Using PBE in Quantum ESPRESSO, we searched among 12 crystals that contain bromine for one whose band gap is 4.874 eV, allowing a deviation of 0.200 eV, and calculated the candidates one by one. Previous calculations provide the formation energy for all candidates, which are summarised in the table that follows.

\begin{tabular}{lrr}
\hline
candidate & structure & formation energy (eV/atom) \\
\hline
KNi2PBr & I4mm & -0.49 \\
Cs4RbBr2Cl3 & P4/mmm & -1.91 \\
CuAgBr2 & P3m1 & -0.35 \\
NbBrN & Cmmm & -0.59 \\
Ta4BrN & P4mm & -0.29 \\
Cs2InSbBrCl5 & I4mm & -1.39 \\
K2In2IBr2Cl & P4mm & -1.21 \\
CsBr & CsCl type & -1.85 \\
Cs2Au2Br3Cl3 & Fmm2 & -1.04 \\
In2Tl2IBr2Cl & P4mm & -0.78 \\
Cs2Ca2BrCl5 & I4/mmm & -2.30 \\
MnH4BrClO2 & Cm & -1.02 \\
\hline
\end{tabular}

Among crystals that contain bromine, a higher formation energy has generally gone together with a smaller band gap in earlier results, so the search was steered accordingly. The first candidate was In2Tl2IBr2Cl, whose band gap came out as 1.537 eV. With the value below the target, we moved to Cs4RbBr2Cl3, whose formation energy of -1.91 eV/atom is lower, and found 4.386 eV. Drawing a straight line through the two most recent results points to a formation energy of roughly -2.10 eV/atom. Among the candidates left, Cs2Ca2BrCl5 lies closest, at -2.30 eV/atom, and its calculation returned 4.974 eV. The search therefore stopped with this crystal as the one being looked for.